Screening crystals of space group P312 that contain oxygen for a given longitudinal speed of sound

The goal is a crystal with a longitudinal speed of sound of 5.2 km/s. A deviation of up to 0.1 km/s is accepted. There are 10 crystals of space group P312 that contain oxygen to choose from. We calculate them one by one with MACE-MPA-0 in MACE. We already know the mean atomic mass of every candidate. The values are listed here.

| candidate | mean atomic mass (u) |
|---|---|
| BaNbSbO6 | 49.78 |
| NbPbAsO6 | 52.34 |
| SrPtTeO6 | 56.25 |
| SrNbAsO6 | 39.05 |
| SrBiSbO6 | 57.15 |
| BaBiAsO6 | 57.47 |
| ScGaCu2O4 | 38.22 |
| MnAsPO6 | 28.54 |
| PbBiSbO6 | 70.44 |
| Zr6CO | 71.92 |

Earlier work on crystals of space group P312 that contain oxygen shows a trend. A higher mean atomic mass mostly comes with a lower longitudinal speed of sound. The next candidate is chosen with this in mind.

1. For ScGaCu2O4, the first candidate, the longitudinal speed of sound is 6.1 km/s.
2. This is too high. So a crystal with a higher mean atomic mass is next: NbPbAsO6, with a mean atomic mass of 52.34 u. It gives 4.9 km/s.
3. A straight line through the last two results puts the target at a mean atomic mass of about 48.81 u. Of the crystals left, BaNbSbO6 comes nearest, with 49.78 u. It gives 5.0 km/s.
4. This lies below the target. We therefore try SrNbAsO6, whose mean atomic mass is lower, at 39.05 u. Its result is 5.6 km/s.

The search ended without a match. The results so far and the search rule place the wanted crystal at a mean atomic mass between 39.05 u and 49.78 u. No untried candidate falls in that range. The closest result was that of BaNbSbO6, at 5.0 km/s.